Finding the biaxial strain in the (001) plane that gives ZnCr2O4 (spinel) a chosen band gap

The task: find the biaxial strain in the (001) plane at which the band gap of ZnCr2O4 (spinel) comes to 2.07 eV, within 0.01 eV. The runs use r2SCAN in the unnamed plane-wave code. The choice of settings is fixed. Calculations can be done at -2.4, -1.2, 0, +1.2 and +2.4 %, and at no other values.

The first run, at +1.2 %, gives 2.17 eV.

That is too high. One run does not show which way to go. So a second run follows at −1.2 %. It gives 2.07 eV.

The result matches 2.07 eV within the tolerance. We stop here.